# Tuning the maximum zone-centre vibration frequency of VCoSi (half-Heusler) by share of Si replaced by Ge

At which share of Si replaced by Ge does the maximum zone-centre vibration frequency of VCoSi (half-Heusler) come to 412.02 cm⁻¹, within 4.00 cm⁻¹? Calculations with PBEsol in VASP 6.6.1 answer this. Runs are available only at the following settings: 0, 25, 50, 75 and 100 %.

The first calculation is done at 50 % and comes out at 397.32 cm⁻¹. The value is below the target, and a single run cannot tell the direction. A second run at 0 % gives 414.14 cm⁻¹. The result lies within the tolerance, and the search is finished.